Here it is shown how the biaxial strain in the (010) plane can be found at which the mean nearest-neighbour distance of TaNbP2 (Imm2) equals 2.535 Å to within 0.001 Å. Each run is a calculation with PET-OMat-S in UPET 0.3.1. Calculations can be run only at the following settings: -1, -0.5, 0, +0.5 and +1 %.

The first run is made at 0 %, and a value of 2.541 Å is obtained. So far the result is too high. It is known that stretching a crystal usually moves its atoms apart. Accordingly, -1 % is tried next, and 2.530 Å is obtained. If a straight line is drawn through the last two results, the target is reached at about -0.55 %. The run is made at the nearest available setting, -0.5 %, and gives 2.535 Å. This is within the tolerance, so the search is complete.